La3AgGeS7 (P6_3): the biaxial strain in the (0001) plane that gives a chosen volume per atom

The volume per atom of La3AgGeS7 (P6_3) is to be brought to 23.209 Å³, within 0.050 Å³, by choosing the biaxial strain in the (0001) plane. The calculations use VASP with PBE. Calculations can be done at -2, -1, 0, +1 and +2 % and at no other setting.

At 0 %, the first run gives 23.450 Å³. It is known that stretching a crystal usually gives it more volume. With the current value too high, the search continues at -1 %, which yields 23.203 Å³. The result lies close enough to 23.209 Å³, so the search stops after two runs.